**Finding the pressure that gives Hf2Ti3SiCN3 (Imm2) a set volume per atom**

This section looks at the volume per atom of Hf2Ti3SiCN3 (Imm2). We look for the pressure where it equals 11.933 Å³, within 0.040 Å³. All runs use PET-OMAD-S in UPET 0.3.1. Only the following settings are possible for the runs: 0, 1.5, 3, 4.5 and 6 GPa.

The first run is at 0 GPa. It gives 12.672 Å³. It is known that pressure lowers the volume per atom. The current value is too high, so the next setting was 3 GPa. This run gave 12.324 Å³. The last two runs give a linear estimate of about 6.4 GPa. The nearest available setting is 6 GPa. It gives 11.952 Å³. This is within the tolerance of the target, so the search ends.